The question addressed was at what share of Ga replaced by In the mean nearest-neighbour distance of Al2Ga3As3P2 (Cm) would be 2.48 Å, with a tolerance of 0.01 Å. It was answered by a series of PBEsol calculations in VASP 6.6.1. Runs were possible only at the following settings: 0, 33.3, 66.7, 83.3 and 100 %.

The initial setting was 33.3 %, for which 2.42 Å was obtained. The value was below the target. To establish the direction of change, a second run was made at 83.3 %, and it gave 2.45 Å. Continuing in the same direction, the next calculation was carried out at 100 % and gave 2.48 Å. This met the target of 2.48 Å within the tolerance, and no further runs were made.